Searching crystals of space group R3 for a target shear modulus

The task is to find which of 9 crystals of space group R3 has a shear modulus of 63 GPa, to within 3 GPa. We work through the candidates one by one. The calculations use SevenNet-0 in SevenNet 0.13.0.

We already have the formation energy for each candidate from earlier calculations. Here they are.

```json
[
  {"candidate": "Ga5InSb6", "formation energy (eV/atom)": -0.131},
  {"candidate": "Ga5InAs6", "formation energy (eV/atom)": -0.319},
  {"candidate": "Li2IrReO6", "formation energy (eV/atom)": -1.514},
  {"candidate": "ScAl3O6", "formation energy (eV/atom)": -3.141},
  {"candidate": "CsKGeH6O6", "formation energy (eV/atom)": -1.363},
  {"candidate": "Y2AlInO6", "formation energy (eV/atom)": -2.890},
  {"candidate": "LiTaNbAgO6", "formation energy (eV/atom)": -2.250},
  {"candidate": "Mg2Zn3CdO6", "formation energy (eV/atom)": -1.788},
  {"candidate": "Al3InO6", "formation energy (eV/atom)": -2.625}
]
```

Among crystals of space group R3, a higher formation energy mostly goes with a lower shear modulus. This is known from earlier results. It guided my choice.

The search begins with Ga5InSb6. Its shear modulus is 15 GPa. The value is too low, so the next crystal needs a lower formation energy. We try Li2IrReO6 (-1.514 eV/atom) and get 63 GPa. It meets the target within the tolerance. The search needed two runs to find this crystal.